**Biaxial strain in its plane and the mean nearest-neighbour distance of ZrHfSnS6 (single layer)**

Calculations with MACE-MPA-0 in MACE 0.3.16 show at which biaxial strain in its plane the mean nearest-neighbour distance of ZrHfSnS6 (single layer) comes to 2.593 Å, within 0.001 Å. The calculations can be done at -1.2, 0, +1.2 and +2.4 % only.

The search begins at 0 %, with a result of 2.575 Å. A value that is too low calls for a change of setting. Since stretching a crystal usually moves its atoms apart, the change went toward +1.2 %. This gave 2.584 Å. The last two runs suggest, on a straight line, about +2.4 %. So the next run is at +2.4 %, the nearest setting. It gives 2.593 Å. This is close enough to the target of 2.593 Å. The search stops here.